**Tuning the density of states near the Fermi level of Hf3TaSe2S6 (single layer) by biaxial strain in its plane**

The aim is to find the biaxial strain in its plane that brings the density of states near the Fermi level of Hf3TaSe2S6 (single layer) to 0.29 states/eV per atom, to within 0.01 states/eV per atom. Calculations use PBE+rVV10L in VASP 6.6.1. Before these calculations, the crystal structures were relaxed with PBEsol. The available settings are 0, +1.5, +3 and +6 %, and runs are limited to these.

The first run, at +3 %, gives 0.34 states/eV per atom. Too high so far. To find the right direction, a second run at +6 % is made, giving 0.43 states/eV per atom. The linear estimate from the last two runs is about +1.3 %. At +1.5 %, the nearest setting available, the result is 0.31 states/eV per atom. The direction was right, so we push on to 0 %, which gives 0.29 states/eV per atom. Since this falls within the tolerance, no further run is needed.

For reference, all runs appear in the following table in order of execution.

| strain (%) | DOS within 0.2 eV of the Fermi level (states/eV per atom) |
|---|---|
| 3 | 0.34 |
| 6 | 0.43 |
| 1.5 | 0.31 |
| 0 | 0.29 |